The question is which of the 11 crystals that contain tin reaches an elastic constant C11 of 216.29 GPa within 10.00 GPa. Each candidate gets its own calculation with PET-OMAD-S in UPET. Earlier calculations provide the mean nearest-neighbour distance of every candidate. The table shows them.

<table>
<tr><th>candidate</th><th>structure</th><th>mean nearest-neighbour distance (Å)</th></tr>
<tr><td>Si7SnC8</td><td>R3m</td><td>1.898</td></tr>
<tr><td>SnPbSe2</td><td>R-3m</td><td>2.998</td></tr>
<tr><td>Pd2SnBi</td><td>P-6m2</td><td>2.749</td></tr>
<tr><td>Ge7Sn3</td><td>R3m</td><td>2.532</td></tr>
<tr><td>Cu2GeSnP4</td><td>I-4</td><td>2.287</td></tr>
<tr><td>AuSn3</td><td>Fm-3m</td><td>3.134</td></tr>
<tr><td>Si3GeSnC3</td><td>P3m1</td><td>1.960</td></tr>
<tr><td>Cd3SnTe4</td><td>P4/mmm</td><td>3.001</td></tr>
<tr><td>SrSi2Sn2</td><td>P-3m1</td><td>2.804</td></tr>
<tr><td>TaGeSnC</td><td>P3m1</td><td>2.218</td></tr>
<tr><td>Si5GeSnC5</td><td>R3</td><td>1.947</td></tr>
</table>

Earlier results on crystals that contain tin give a trend. Where the mean nearest-neighbour distance is larger, the elastic constant C11 is mostly lower. The choice of candidate follows it.

The first calculation, for Cu2GeSnP4, gives 97.06 GPa. The result lies below the target. Next is Si7SnC8, with a smaller mean nearest-neighbour distance of 1.898 Å. It gives 425.59 GPa. A linear estimate from the last two results gives a mean nearest-neighbour distance of about 2.146 Å. The nearest remaining candidate is TaGeSnC, with 2.218 Å. Its result is 125.74 GPa. That is too low. The next candidate has a smaller mean nearest-neighbour distance. It is Si5GeSnC5, at 1.947 Å, and it gives 334.98 GPa. The linear estimate from the last two results is a mean nearest-neighbour distance of about 2.101 Å. Among the remaining candidates, Si3GeSnC3 is nearest, with 1.960 Å. The result is 221.63 GPa. This crystal meets the target of 216.29 GPa. The search stops here.